# Finding a crystal with a chosen ionisation energy among films that contain phosphorus

This search covers 10 films that contain phosphorus. The target is an ionisation energy of 6.1 eV, within 0.1 eV, calculated with HSE06 in VASP for one candidate at a time. Before these calculations, the structures were relaxed with PBEsol, which is not the method used here.

The band gap of every candidate is known from previous calculations and is tabulated as follows.

```
candidate,crystal structure,film,band gap (eV)
Cd2PCl(11-20),P3m1,8.6 Å,1.702
La2Zn2SbPO2(100),–,"8 Å, P at the surface",1.407
Ca4P2O(100),I4/mmm,11.1 Å,0.673
Ga2InSb2P(100),I-4m2,8.5 Å,0.846
AlInAsP(11-20),P3m1,6.1 Å,1.729
MgZnPI(11-20),P3m1,8.5 Å,2.498
B2PN(11-20),R3m,5.8 Å,2.030
Al2AsP(11-20),P3m1,9.8 Å,2.342
Al3Sb2P(110),Cmc2_1,12.5 Å,1.868
Al6As5P(010),Cm,12.0 Å,1.678
```

Earlier results for films that contain phosphorus show that those with a larger band gap mostly have a higher ionisation energy. This guides the choice of candidates.

The calculation for AlInAsP(11-20), the first candidate, gives an ionisation energy of 5.9 eV. The value lies below the target. The next candidate has a larger band gap: Al3Sb2P(110), at 1.868 eV, which gives 5.6 eV. The result for Al3Sb2P(110) moved away from the target, contrary to the rule of thumb. The band gap therefore does not decide the matter alone. The search continues. As the value is below the target, B2PN(11-20) is tried next, having a larger band gap (2.030 eV). It yields 5.9 eV. A linear estimate places the target at a band gap of about 2.138 eV. Among the remaining candidates, Al2AsP(11-20) is nearest with 2.342 eV, and its result is 6.0 eV. With the target at 6.1 eV, this result is close enough, and the search concludes with this crystal.